**Finding the biaxial strain in the (0001) plane that gives Pt2Si3 (P6_3/mmc) a chosen strain normal to the plane**

The biaxial strain in the (0001) plane is varied for Pt2Si3 (P6_3/mmc). The aim is a strain normal to the plane of 0.5 %, with a tolerance of 0.1 %. MACE 0.3.16 computes each run with MACE-MPA-0. We can run the calculation at -1.6, -0.8, +0.8 and +1.6 %, and at no other setting.

The search begins at +0.8 %. This gives -0.5 %. The value so far is too low. We know that a crystal that is stretched in a plane usually gets thinner across it. The next setting is therefore -0.8 %. It gives 0.6 %. The target of 0.5 % is met within the tolerance. The search stops here. For exactly 0.5 %, interpolation gives a setting of about -0.655 %.